To find the strain along [001] under uniaxial stress giving Ba3ZrTi2O9 (P4mm) a volume per atom of 13.301 Å³ (tolerance 0.005 Å³), a series of PBEsol calculations was run in Quantum ESPRESSO. Settings other than -1, -0.5, 0, +0.5 and +1 % cannot be run.

Run 1 at 0 % gives 13.348 Å³. The last value is too high. Because stretching a crystal usually gives it more volume, the search moves to −0.5 %. The result there is 13.318 Å³. A linear estimate from the last two points puts the target near −0.78 %. The run at −1 %, the closest available setting, gives 13.291 Å³. The target of 13.301 Å³ falls between the results for −1 % and −0.5 %, which are neighbouring settings, but neither result is within the tolerance. No available setting meets the target. The nearest result is 13.291 Å³, from −1 %. A straight line between the two results gives 13.301 Å³ at about −0.81 %.